# Which of the films with (10-10) faces has the wanted electron affinity?

The task is to find, among 9 films with (10-10) faces, a crystal whose electron affinity is 3.35 eV to within 0.07 eV. I run r2SCAN calculations in VASP for one candidate after another. I start from the band gap of each candidate, known from earlier calculations:

```
candidate         crystal structure    film  band gap (eV)
InAs(10-10)                wurtzite  11.2 Å           0.88
GaSb(10-10)                wurtzite  11.2 Å           0.63
AlInCu2O4(10-10)              P-3m1   5.3 Å           0.89
Mg4PBr5(10-10)                P-62m  13.6 Å           2.89
AlN(10-10)                 wurtzite  16.3 Å           3.26
ThNa2F6(10-10)                P-62m   5.2 Å           7.06
ScAl2GaO6(10-10)              P-3m1  10.9 Å           2.99
AlAs(10-10)                wurtzite  10.5 Å           1.92
InN(10-10)                 wurtzite   6.2 Å           0.77
```

Within films with (10-10) faces, the earlier data show that a larger band gap usually means a smaller electron affinity. This guides which crystal I look at next. First I calculate InN(10-10), which gives 4.49 eV. That is too high, so I turn to a crystal with a larger band gap: Mg4PBr5(10-10), whose band gap is 2.89 eV. It gives 2.90 eV. If I draw a straight line through the last two results, the target falls at a band gap of about 2.29 eV. The closest remaining candidate is AlAs(10-10), at 1.92 eV, and it yields 3.69 eV. My three runs did not turn up the crystal I was after. Judging by the results and by the rule that steered the search, its band gap ought to lie between 1.92 eV and 2.89 eV. I have no untried candidate there, so I stop. The best I found was AlAs(10-10), at 3.69 eV.